At which biaxial strain in the (100) plane does Al5Ga2As7 (C2) have a volume per atom of 21.9 Å³? We accept a deviation of 0.1 Å³. The calculations use GFN1-xTB in tblite 0.8.0. You can run the calculation at -3, -1.5, 0, +1.5 and +3 %, but at no other setting.

The first run is at +3 %. It gives 22.9 Å³.

The value so far is too high. Since stretching a crystal usually gives it more volume, we move to 0 %. It gives 22.3 Å³.

From the last two runs, a straight line points to about -2.0 %. We use -1.5 %, the nearest available setting. The result is 22.0 Å³.

The result is within the tolerance. The search is done.

The following table gives each run from the steps above, in the order they were made.

| strain (%) | volume per atom (Å³) |
|---|---|
| 3 | 22.9 |
| 0 | 22.3 |
| -1.5 | 22.0 |